This section searches for the biaxial strain in the (0001) plane at which SnS2 (R-3m) has a density of 4.235 g/cm³, within 0.007 g/cm³. The runs use rVV10 in the unnamed plane-wave code. At present, the runs are limited to -1.6, -0.8, 0, +0.8 and +1.6 %.

The first run, at 0 %, gives 4.284 g/cm³.

It is known that stretching a crystal usually lowers its density. With the current value too high, the next setting is +0.8 %, and it gives 4.250 g/cm³.

The change went the right way and fell short, so the search continues to +1.6 %, where the result is 4.217 g/cm³.

No setting meets the tolerance. The target of 4.235 g/cm³ lies between the results for +0.8 % and +1.6 %, which are neighbouring settings, but neither is close enough. The closer one is +0.8 %, with 4.250 g/cm³. A straight line between the two results reaches the target at about +1.16 %.